This section determines, by GLLB-SC calculations in GPAW 26.7.0, the biaxial strain in the (100) plane for which the band gap of Ba2TiSnO6 (Pmm2) is 3.93 eV, within 0.04 eV. The crystal structures were relaxed beforehand with PBE, a different method from the one used for these values. Results may be obtained at -2.4, -1.2, 0, +1.2 and +2.4 %, but not at intermediate or other settings.

The first run, at 0 %, gives 3.71 eV. With the value too low and the trend unknown, the next run is placed at −1.2 %, giving 3.93 eV. As this is within the tolerance of the target value, no further runs were made. The search required two runs.